Using PET-OMAD-S in UPET, the shear modulus was calculated for one candidate at a time, to find which of 11 crystals of space group Cm reaches 19 GPa, within 2 GPa. Previous calculations already provide the mean nearest-neighbour distance for all candidates. They are collected in the table.

<table>
<tr><th>candidate</th><th>mean nearest-neighbour distance (Å)</th></tr>
<tr><td>Si4Ge4SnC</td><td>2.2258</td></tr>
<tr><td>AlGa4As3P2</td><td>2.3866</td></tr>
<tr><td>Al2Ga3As2P3</td><td>2.3765</td></tr>
<tr><td>Bi3SbTe3Se3</td><td>2.9308</td></tr>
<tr><td>Al2Ga2P3N</td><td>2.1141</td></tr>
<tr><td>In4As2PN</td><td>2.3868</td></tr>
<tr><td>Al5Ga2InN8</td><td>1.9136</td></tr>
<tr><td>Si7Ge3C4</td><td>2.0050</td></tr>
<tr><td>Zn2Cd2TeSe3</td><td>2.5328</td></tr>
<tr><td>AlIn2SbAs2</td><td>2.5597</td></tr>
<tr><td>Zn5CdTeSe3S2</td><td>2.4082</td></tr>
</table>

Earlier data on crystals of space group Cm point the way here. Those with a larger mean nearest-neighbour distance mostly show a lower shear modulus. First in line is In4As2PN. Its shear modulus is 28 GPa. The result lies above the target. We therefore moved to a larger mean nearest-neighbour distance and tried Zn2Cd2TeSe3 (2.5328 Å), which gives 19 GPa. Zn2Cd2TeSe3 meets the target with 19 GPa, after two runs.